### Locating a target value of minimum direct gap among crystals of space group Cm

We sought, among 8 crystals of space group Cm, a crystal with a minimum direct gap of 1.379 eV, within 0.050 eV. The minimum direct gap was calculated for one candidate at a time with PBE in VASP.

For reference, the values of formation energy obtained in earlier calculations are summarised below for all candidates.

```
candidate    formation energy (eV/atom)
B4SbAsP2                         -0.019
Mg2SiSnO6                        -2.240
Na4GeCS6                         -0.618
ZrSnPb2O6                        -1.951
MgZn3Se4                         -0.832
Zn2Cd3TeSe4                      -0.602
ZnGeSn2O4                        -1.204
Zn3CdSeS3                        -0.726
```

Earlier results for crystals of space group Cm show that those with a higher formation energy mostly have a smaller minimum direct gap, and this trend was used to guide the choice of candidates.

The calculation for ZnGeSn2O4, the first candidate, gives 1.814 eV. Being above the target, this result points to a higher formation energy. Zn3CdSeS3, with -0.726 eV/atom, was therefore calculated next and gives 1.439 eV. A linear estimate from the two most recent results places the target near a formation energy of -0.650 eV/atom. The nearest remaining candidate is Na4GeCS6, with -0.618 eV/atom, which yields 1.396 eV. This crystal is therefore the one sought, and the search ends here.